Calculations with r2SCAN in GPAW 26.7.0 were used to find the pressure at which MgCN2 (R-3m) attains a volume per atom of 10.463 Å³, within 0.060 Å³. The settings available for the runs are limited to 0, 4, 8, 12 and 16 GPa.

The calculation at 0 GPa, the first of the series, gave 10.850 Å³. The result up to this point was too high. This, together with the fact that pressure lowers the volume per atom, led to 8 GPa being calculated next, and 10.109 Å³ was obtained. A straight line through the last two runs reaches the target at about 4.2 GPa. The nearest available setting, 4 GPa, gave 10.447 Å³. This result is within the tolerance, so the search was concluded.